For Si7Sn (P-4m2), the share of Si replaced by Ga is sought at which the distance to the site's neighbours equals 2.4325 Å within a tolerance of 0.0030 Å. The distance to the site's neighbours is calculated with PBEsol using VASP. Calculations are available only at 0, 3.57, 7.14 and 14.29 %.

The search begins at 0 %, where the result is 2.3758 Å.

A value that is too low at the very edge of the range leaves only one direction open. Accordingly, 7.14 % is tried next, with a result of 2.3972 Å.

The result approached the target without reaching it, so the search continues in the same direction. At 14.29 % the value is 2.4311 Å.

With 2.4311 Å at 14.29 %, the target is met. In total, three runs were needed.